# The volume per atom of In5As2P3 (Cm) as a function of strain along [010] under uniaxial stress

Using PBEsol in VASP, we search for the strain along [010] under uniaxial stress that gives In5As2P3 (Cm) a volume per atom of 26.640 Å³, within a tolerance of 0.030 Å³. Keep in mind that the runs are limited to -2.4, -1.2, 0, +1.2 and +2.4 %.

Our first calculation is at 0 %, and it gives 26.487 Å³.
The current value is too low. From physics, stretching a crystal usually gives it more volume, so the search moves on to +2.4 %. The result is 26.759 Å³.
Drawing a straight line through the last two results, we expect the target at about +1.4 %. At +1.2 %, the nearest setting we can use, the result is 26.628 Å³.
That is within the tolerance, so the search ends here after three runs.